The aim is to find the biaxial strain in the (001) plane at which Zn2CdO3 (Cm) has a volume per atom of 13.839 Å³, within 0.030 Å³. The volume per atom is calculated with PET-OMat-S in UPET 0.3.1. The available settings are limited to 0, +1.2, +2.4 and +3.6 %.

A first calculation at +2.4 % gives 14.222 Å³. So far the value is too high. The next setting, 0 %, is chosen on the side indicated by the fact that stretching a crystal usually gives it more volume, and it gives 13.841 Å³. With this result inside the tolerance, the search is complete after two runs.